In this example, runs with PET-OMAD-S in UPET 0.3.1 are made at different settings of biaxial strain in the (0001) plane until the density of ZrHfTi2N4 (R3m) lies within 0.01 g/cm³ of 8.37 g/cm³. For this question, the available settings are 0, +1, +2 and +3 % only.

Starting at +3 %, the calculation gives 8.11 g/cm³. So far the value is too low. It is known that stretching a crystal usually lowers its density. The search therefore moves to +2 %, with the result 8.20 g/cm³. A straight line through the last two runs reaches the target at about +0.1 %. The nearest available setting is 0 %, which gives 8.37 g/cm³. Since this value is within the tolerance, no further run is needed. In total, the search took three runs.